## Finding a target elastic constant C44 in crystals of space group P-6m2

We search 12 crystals of space group P-6m2 for one with an elastic constant C44 of 56.06 GPa, within 3.00 GPa. Each candidate is calculated separately with SevenNet-0 in SevenNet.

The table lists the mean nearest-neighbour distance of each candidate from earlier calculations.

| candidate | mean nearest-neighbour distance (Å) |
|---|---|
| NiRu5 | 2.59 |
| MgIn2SnO6 | 2.05 |
| VCr2N3 | 2.05 |
| TaVCN | 2.04 |
| VMo2N3 | 2.13 |
| Ru4SiGe | 2.49 |
| Zr3Hf | 3.19 |
| VW2N3 | 2.15 |
| Na2AgSbO4 | 2.11 |
| LiSc4Pb | 2.99 |
| AlCo2Ag | 2.57 |
| Mn3Al3Co2 | 2.39 |

Among crystals of space group P-6m2, mean nearest-neighbour distance and elastic constant C44 mostly move in opposite directions: a larger mean nearest-neighbour distance tends to mean a lower elastic constant C44. This guides our choice. We calculate AlCo2Ag first and get 47.58 GPa. Too low. Next is Mn3Al3Co2, whose mean nearest-neighbour distance is smaller, at 2.39 Å. The result is 35.86 GPa. For Mn3Al3Co2, the value moved away from the target. The mean nearest-neighbour distance does not explain everything, so we keep searching. Since the result is too low, the next candidate has a smaller mean nearest-neighbour distance: Na2AgSbO4, at 2.11 Å, giving 4.20 GPa. Na2AgSbO4 goes the wrong way, against the rule of thumb. The mean nearest-neighbour distance alone does not decide the result. Since the result is too low, the next candidate has a smaller mean nearest-neighbour distance: TaVCN, at 2.04 Å, giving 73.77 GPa. Too high. Next is MgIn2SnO6, whose mean nearest-neighbour distance is larger, at 2.05 Å. The result is 54.91 GPa. The result meets the target of 56.06 GPa, so this is our crystal.